Finding the biaxial strain in the (001) plane that gives Al4Te3Se3 (P2/m) a chosen density

Here we search for one setting. What biaxial strain in the (001) plane brings the density of Al4Te3Se3 (P2/m) to 4.985 g/cm³? We accept any result within 0.007 g/cm³. The runs use VASP with PBE+D3(BJ). The answer must come from the settings we can actually run. Those are -1, -0.5, 0, +0.5 and +1 %, and only those.

Our starting point is -1 %. There the value is 5.094 g/cm³.

We are too high at the moment. Recall that stretching a crystal usually lowers its density. This points us to -0.5 %, which gives 5.057 g/cm³.

A linear estimate from the last two runs puts the target near +0.47 %. We take the closest setting we have, +0.5 %. The result is 4.986 g/cm³.

The result lies within the tolerance. The search is over after three runs.